## Mercury-doped crystals selected by their substitution energy

Using PBEsol in VASP, we calculate the substitution energy of 10 mercury-doped crystals one at a time until one reaches 1.636 eV, within 0.200 eV.

Each candidate's change in volume per atom is known from earlier calculations. These values are shown below.

```
candidate     crystal structure                      defect  change in volume (%)
AlSb                       Pa-3  Hg-doped, cell of 32 atoms                  0.32
InGaZnO4                    R3m  Hg-doped, cell of 28 atoms                  3.53
Al2Ru                      Fddd  Hg-doped, cell of 24 atoms                  2.08
Ga4In2AsP5                   Cm  Hg-doped, cell of 24 atoms                 -0.68
ScZnAlO4                    R3m  Hg-doped, cell of 28 atoms                  4.50
KMgF3          cubic perovskite  Hg-doped, cell of 35 atoms                  0.25
AlBP2                     P-4m2  Hg-doped, cell of 32 atoms                  0.46
Sc5In2N7                   Immm  Hg-doped, cell of 28 atoms                  0.89
ZnCd3Se4                  P-43m  Hg-doped, cell of 32 atoms                  1.60
Al2In3Sb3As2                R3m  Hg-doped, cell of 30 atoms                  0.37
```

Earlier results give a useful pointer here: among mercury-doped crystals, those with a larger change in volume per atom tend, in most cases, to have a higher substitution energy as well.

1. For Hg-doped AlSb, the first candidate, the calculated substitution energy is 0.400 eV.
2. This is too low, so a crystal with a larger change in volume per atom is chosen next: Hg-doped ZnCd3Se4, with a change in volume per atom of 1.60 %. It gives 0.904 eV.
3. The last two results, joined by a straight line, point to a change in volume per atom of about 3.46 %. We take Hg-doped InGaZnO4, whose change in volume per atom of 3.53 % is closest, and obtain 5.628 eV.
4. Fitting a straight line to the last two results places the target at a change in volume per atom of about 1.90 %. Among those left, Hg-doped Al2Ru with 2.08 % comes closest, and the calculation returns 2.457 eV.

Taken together, the results so far and the rule that guided the search place the wanted crystal at a change in volume per atom between 1.60 % and 2.08 %. None of the untried candidates falls in that range, so the search ends here without a match. The closest result came from Hg-doped ZnCd3Se4, with 0.904 eV.